At which pressure does the change in volume per atom of SiSn3O8 (Cmmm) reach -3.7 %, within 0.2 %? I answer this with rigid-ion Morse calculations in LAMMPS 22 Jul 2025. I can only run the calculations at 5, 10, 15 and 20 GPa, so the answer must be picked from these settings.

Starting at 5 GPa, I obtain -2.0 %. My first run already used a setting at one end of the range, and its value came out too high. That leaves only settings on one side, so I try 15 GPa next. It gives -5.5 %. Drawing a straight line through the last two results, I expect the target near 9.9 GPa. I run the closest available setting, 10 GPa, and get -3.8 %. Close enough: the search finishes here, after three runs in total.